Biaxial strain in the (001) plane and the volume per atom of Cs2BrCl (C2/m)

The task is to find the biaxial strain in the (001) plane at which Cs2BrCl (C2/m) has a volume per atom of 48.273 Å³, within 0.070 Å³. The runs use PET-OMat-S in UPET. Only the following settings are available: -0.8, 0, +0.8 and +1.6 %.

The search begins at 0 %, with a result of 47.405 Å³. Because stretching a crystal usually gives it more volume and the current value is too low, the next setting to try is +1.6 %. This yields 48.312 Å³. The tolerance is met. The search stops here.